Among 13 crystals that contain potassium, which one has a minimum direct gap equal to 4.70 eV, to within 0.20 eV? We answer this by calculating the minimum direct gap of candidates in turn, using PBEsol+D3 in SIESTA. For each candidate the formation energy has been calculated before, and the values are listed in the table.

```
candidate         structure  formation energy (eV/atom)
K2Li2I2O             I4/mmm                      −1.637
KHgF3      cubic perovskite                      −2.287
KPbF3      cubic perovskite                      −2.608
KIO4                 I4_1/a                      −0.707
K2Zn6O7            P4_2/mnm                      −1.556
KLaSn2O6              I-42m                      −2.242
K3BrCl2               P-3m1                      −2.223
KCdF3      cubic perovskite                      −2.677
KLaSn2O6             P4/mmm                      −2.346
Rb2KAlF6              Fm-3m                      −3.362
K2SiF6                Fm-3m                      −3.368
KNO2                   Imm2                      −1.199
KLaSn2O6              Fm-3m                      −2.230
```

Among crystals that contain potassium, a higher formation energy has mostly gone with a smaller minimum direct gap in earlier results, and this guides which candidate to try.

Starting with Rb2KAlF6, the calculation gives 6.74 eV. Too high, so a higher formation energy is wanted. We take KPbF3 (−2.608 eV/atom), which yields 2.77 eV. A straight line through the last two results puts the target at a formation energy of about −2.975 eV/atom. Of the candidates left, KCdF3 (−2.677 eV/atom) comes nearest, and it gives 4.73 eV. So this is the crystal we were seeking, and no further candidates need be examined.